# ZnGa4CdO8 (F-43m): determination of the strain along [110] under uniaxial stress required for a specified volume per atom

This memo sets out a search for the strain along [110] under uniaxial stress giving ZnGa4CdO8 (F-43m) a volume per atom of 11.23 Å³ within 0.01 Å³, using MACE-MPA-0+D3(BJ) calculations in MACE 0.3.16. Only the settings -2.4, -1.2, 0, +1.2 and +2.4 % are available for calculation.

A first calculation at 0 % yields 11.14 Å³. The value so far is too low. Since stretching a crystal usually gives it more volume, the next setting is +1.2 %, on the side this indicates. It gives 11.18 Å³. The last two runs, joined by a straight line, point to about +2.7 %. The run at +2.4 %, the nearest available, gives 11.23 Å³. The result is within tolerance of the target of 11.23 Å³, and the search closes here.